The question was at which strain along [100] under uniaxial stress the transverse strain of Ba3ZrTi2O9 (Cmmm) reached 0.370 %, within 0.070 %. We answered it with rigid-ion Morse calculations in LAMMPS. We could run the calculations at -3, -1.5, +1.5 and +3 % and at no other settings.

We started at +3 %. The result was -0.675 %. So far the result was too low. It is known that a crystal that is stretched in one direction usually shrinks across it. That pointed to -1.5 % as the next setting. The run gave 0.370 %. The target was 0.370 %, and this result fell within the tolerance. The search ended.